**YCo5 (P6/mmm): finding the share of Co replaced by Ir that gives the wanted density**

At what share of Co replaced by Ir does the density of YCo5 (P6/mmm) reach 11.79 g/cm³, within 0.40 g/cm³? We answer this with MACE-MPA-0 calculations in MACE 0.3.16. Keep the available settings in mind. They are 0, 40, 60, 80 and 100 %, and nothing in between.

The first run, at 80 %, gives 15.15 g/cm³.

That is too high. One run does not tell us which way to go, so we try a second setting, 40 %. It gives 11.64 g/cm³.

This is close enough to the target of 11.79 g/cm³, and we stop after two runs.

To hit exactly 11.79 g/cm³, interpolation between the runs suggests about 41.7 %.